Calculations with r2SCAN in GPAW 26.7.0 are used to find the biaxial strain in its plane that brings the ionisation energy of ZrNCl (single layer) to 6.80 eV, within 0.02 eV. Relaxation of the crystal structures had been done with PBEsol before the present calculations. Calculations can be done at -2.4, -1.2, 0, +1.2 and +2.4 % and at no other setting.

At +2.4 %, the first run gives 6.88 eV. A value that is too high at the outermost setting leaves a single direction open. The search therefore continues with 0 % and obtains 6.72 eV. By a linear estimate from the last two runs, the target lies at about +1.2 %. The next run is at +1.2 %, the nearest available setting, and gives 6.80 eV. This is within the tolerance, and the search ends.